### Finding the pressure that gives FeCo (CsCl type) the wanted maximum zone-centre phonon frequency without LO shift

For FeCo (CsCl type), the task is to tune the pressure until the maximum zone-centre phonon frequency without LO shift is 314.39 cm⁻¹ to within 1.00 cm⁻¹. The calculations were done with MEAM in LAMMPS. The calculations can only be done at 0, 3, 6 and 12 GPa. Any answer has to come from that set.

The first setting tried is 0 GPa, which gives 286.66 cm⁻¹. Since the first run used an extreme setting and its value was too low, the search can only move one way from there. The next run, with 6 GPa, gave 301.06 cm⁻¹.

The linear estimate from the last two runs is about 11.6 GPa. I used the nearest available setting, 12 GPa, and got 314.04 cm⁻¹. This one is inside the tolerance, which ends the search.